Among 9 crystals that contain gallium, we look for one with a band gap of 1.7 eV, to within 0.1 eV. Each candidate is calculated in turn with PBE, using GPAW. The crystal structures were relaxed beforehand with PBEsol. The following table shows the mean atomic mass, which is known for every candidate.

```
candidate           mean atomic mass (u)
GaFe2Ru (Heusler)                     71
Al2Ga4P3N3 (P3m1)                     39
Ga2InP3 (R3)                          58
ScTiGa2 (Pmm2)                        58
Al2GaP3 (C222)                        36
Ga3In3Sb2P4 (P3m1)                    77
AlGa2AsP2 (Cm)                        51
Ga2In2SiO8 (C2/m)                     40
LuScGaN3 (I4mm)                       55
```

For crystals that contain gallium, earlier results suggest that where the mean atomic mass is higher, the band gap is mostly smaller. That points us toward the next candidate.

The search begins with Al2Ga4P3N3, whose band gap turns out to be 0.0 eV.

Too low. The next candidate, Al2GaP3, has a lower mean atomic mass of 36 u and gives 1.6 eV.

The search is complete after two runs, since this crystal meets the requirement.